**Finding the share of As replaced by P that gives AlGaIn2As4 (P-42m) a chosen density**

We want the share of As replaced by P at which AlGaIn2As4 (P-42m) has a density of 4.73 g/cm³, within 0.05 g/cm³. To find it, runs are made with PET-OMat-S+D3(BJ) in UPET. A run may be requested at 0, 25, 50, 75 and 100 %, but not at any other setting.

A first calculation at 75 % yields 4.39 g/cm³. The result falls short of the target, but it does not tell us which way to go. A second run at 50 % gives 4.64 g/cm³. Moving in the same direction, since the last step did not go far enough, we try 25 % and obtain 4.87 g/cm³. No available setting meets the tolerance. The neighbouring settings 25 % and 50 % give results on either side of 4.73 g/cm³, and the closest is 50 %, at 4.64 g/cm³. Interpolating linearly between them, the target would be reached at roughly 40 %.

Below, the runs just described are listed in the order in which they took place.

```
share replaced (%)  density (g/cm³)
75                             4.39
50                             4.64
25                             4.87
```